# A search for a target volume per atom of ZnSiN2 (R3m) by adjusting the biaxial strain in the (0001) plane

The question here is which biaxial strain in the (0001) plane brings the volume per atom of ZnSiN2 (R3m) to 10.62 Å³ within 0.04 Å³. It is answered with PBEsol calculations in Quantum ESPRESSO. The choice is limited to -2.4, -1.2, 0, +1.2 and +2.4 %, because runs were possible only at these settings.

The first run, at 0 %, gives 10.43 Å³. Up to this point the value was too low. It is known that stretching a crystal usually gives it more volume, so the search moved to +1.2 % and obtained 10.61 Å³. The result lies close enough to 10.62 Å³ to count as a match, and the search stopped here.